## Tuning the longitudinal speed of sound of HfTiN2 (P2/m) through the share of Ti replaced by Zr

To find the share of Ti replaced by Zr at which HfTiN2 (P2/m) has a longitudinal speed of sound of 6.44 km/s, within 0.02 km/s, a series of PET-OMat-S calculations was run in UPET. Only the settings 0, 33.3, 66.7 and 100 % were available for the runs.

A first calculation at 100 % returns 6.37 km/s.

The opening run sat at one end of the available settings, and the value it produced was too low. The remaining candidates all lie on one side, so 66.7 % comes next. Its result is 6.44 km/s. That value is close enough to the target of 6.44 km/s, and no further runs are needed.